Which of 9 crystals that contain iron has a volume per atom of 13.05 Å³, within 0.30 Å³? To find out, we calculate the volume per atom for one candidate after another with PBE in VASP 6.6.1. Below, each candidate is shown with its mean atomic mass, known beforehand.

\begin{tabular}{lrr}
\hline
candidate & structure & mean atomic mass (u) \\
\hline
Dy8Fe5C12 & C2/m & 68.93 \\
MnFe4Ni3Pd2 & P4mm & 66.72 \\
ErFe4As12 & Im-3 & 75.86 \\
TiFeO3 & R-3 & 30.34 \\
PrFe4Bi12 & Immm & 168.94 \\
Mn2FePd9 & P4/mmm & 93.63 \\
Nd2Fe15Si2 & R-3m & 62.23 \\
Fe7Ge4 & P-6m2 & 61.95 \\
FeW2B2 & P4/mbm & 89.03 \\
\hline
\end{tabular}

Earlier results for crystals that contain iron show that those with a higher mean atomic mass mostly have a larger volume per atom, and this guides which candidate to try next.

For TiFeO3, the first candidate, the calculation yields 10.52 Å³.

Because the result is too low, we choose Fe7Ge4 next, whose mean atomic mass of 61.95 u is higher. Its value is 12.94 Å³.

That matches the target of 13.05 Å³ closely enough, and this crystal is the one the search was after.